# Screening crystals that contain aluminium for a target Fermi velocity

The search covers 14 crystals that contain aluminium, and ends when a candidate with a Fermi velocity of 6.927 ×10⁵ m/s, within 0.200 ×10⁵ m/s, is found. Each revPBE calculation is done in GPAW 26.7.0. The geometries come from an earlier relaxation with PBEsol. Known values of mean atomic mass for the candidates are as follows.

```
candidate,structure,mean atomic mass (u)
GaAlSb2,R-3m,85
AlGaSbN,Pmm2,58
AlRu,CsCl type,64
AlPt,P4/mmm,111
AlFe,CsCl type,41
AlNiRu2,Heusler,72
AlCoAg,I4mm,65
Al3Co,P-6m2,35
Al2CuPt,P2/m,78
TiAlRu2,P4/mmm,69
Al2CuRh,P2/m,55
Al2NiCu,P2/m,44
AlGe2Sn,Pmm2,73
AlBSbN,Pmm2,43
```

In earlier results for crystals that contain aluminium, those with a higher mean atomic mass have mostly had a higher Fermi velocity. This trend, which holds for crystals that contain aluminium, is used to guide the choice.

The first candidate is Al2CuPt, with a Fermi velocity of 7.498 ×10⁵ m/s.

The value is above the target. The next candidate has a lower mean atomic mass: AlGe2Sn, at 73 u, which gives 9.501 ×10⁵ m/s.

Contrary to the rule of thumb, AlGe2Sn takes the value further from the target. Evidently the mean atomic mass is not the only factor. As the result is too high, the search moves to a lower mean atomic mass, choosing Al2CuRh (55 u). This gives 6.951 ×10⁵ m/s.

With this result the crystal sought has been found, and the search ends.